The goal is to find the strain along [100] under uniaxial stress that gives Al4SbAsP2 (Pmm2) a band gap of 0.65 eV, within 0.01 eV. Calculations with PBE in VASP are used for this. Runs are possible only at the following settings: 0, +0.5, +1 and +1.5 %.

I started at +1.5 %. This gives 0.76 eV.

A value above the target at the end of the range leaves only one direction open. The run with +0.5 % comes next and gives 0.65 eV. This is within the tolerance. The search is complete.